## Searching among crystals that contain phosphorus for a target effective hole mass

Among 10 crystals that contain phosphorus, the aim is to find one with an effective hole mass of 0.318 mₑ, within 0.007 mₑ, calculating one candidate at a time with PBE+D3 in GPAW 26.7.0. All calculations start from structures relaxed earlier with PBE. Listed in the following table is the band gap of each candidate, as obtained in earlier calculations.

```
candidate,structure,band gap (eV)
Al2AsP,Pm,1.33
AlGa3In2As3P3,P1,0.74
AlGaTlP3,Imm2,0.74
AlGaIn6P8,P1,0.76
AlGa5P6,Cm,1.67
Al3Ga2As2P3,Cm,1.47
Al7Sb2As2P3,P1,1.31
AlGa3In2As5P,P1,0.33
Ga3InP4,Pm,0.94
LiPSe2,Cc,0.87
```

Among crystals that contain phosphorus, a larger band gap has mostly gone with a larger effective hole mass in earlier results, and the choice of candidates follows this.

For Ga3InP4, the first candidate, the effective hole mass comes out as 0.222 mₑ. Next comes Al7Sb2As2P3, chosen for its larger band gap of 1.31 eV because the last result was too low, and it yields 0.319 mₑ. The tolerance is satisfied, which identifies this crystal as the one the search was looking for.